**How the strain along [1-100] under uniaxial stress sets the volume per atom of Al2PN (R3m)**

Our aim is a volume per atom of 14.56 Å³ for Al2PN (R3m), within 0.01 Å³, by choosing the strain along [1-100] under uniaxial stress. We find the right setting through LDA calculations done with CP2K. The settings open to us are limited to -0.5, 0, +0.5 and +1 %, so only these can be considered.

We begin at 0 %, which gives 14.59 Å³. The result is too high. Physics helps with the next choice here: stretching a crystal usually gives it more volume. Following this, we move to −0.5 %, which gives 14.56 Å³. This is within the tolerance, so the search ends here.